This search looked for a crystal among 13 crystals of three elements whose minimum direct gap came to 2.64 eV within 0.20 eV, calculating each candidate in turn with mBJ in VASP. Before these calculations, all structures had been relaxed using PBEsol.

The candidates and their known values of mean atomic mass were as follows.

```
candidate          mean atomic mass (u)
Al2GaF9 (P4/mmm)                     25
Pb4Te3Se (Pm-3m)                    161
GaBN2 (R3m)                          27
LiGaS2 (P3m1)                        35
Al3As2P (P3m1)                       44
CuScO2 (P6_3/mmc)                    35
Y2GeO5 (C2/c)                        41
BaTiO3 (R3m)                         47
TiGeO4 (Cmmm)                        31
GaInSb2 (P-4m2)                     107
MgTiO3 (R-3c)                        24
CdZnS2 (P-4m2)                       60
Zn4CdS5 (I-4m2)                      53
```

For crystals of three elements, earlier results showed that the minimum direct gap was mostly smaller where the mean atomic mass was higher. The search made use of this.

The first candidate, MgTiO3, gave a minimum direct gap of 3.46 eV. Since the value was above the target, the search moved to a higher mean atomic mass with LiGaS2, at 35 u, which gave 1.93 eV. The linear estimate from the last two results pointed to a mean atomic mass of about 30 u, and TiGeO4, whose mean atomic mass was 31 u, came closest of the remaining crystals. It gave 2.53 eV. With this result, the crystal that had been sought was found after three runs.